At which pressure does the mean nearest-neighbour distance of AlB7N8 (Imm2) reach 1.477 Å, within 0.001 Å? Calculations with PBE+D3(BJ) in VASP answer this. Calculations are available only at 0, 2, 4 and 8 GPa.

Starting at 8 GPa gives 1.467 Å. So far the value is too low, and pressure usually brings the atoms closer together. This points to 2 GPa, which gives 1.474 Å. The last two runs, joined by a straight line, reach the target at about -0.6 GPa. The run at 0 GPa, the nearest setting, yields 1.477 Å. The target 1.477 Å is met within the tolerance, which ends the search after three runs.

The runs are given below in the sequence in which they were performed.

| pressure (GPa) | mean nearest-neighbour distance (Å) |
|---|---|
| 8 | 1.467 |
| 2 | 1.474 |
| 0 | 1.477 |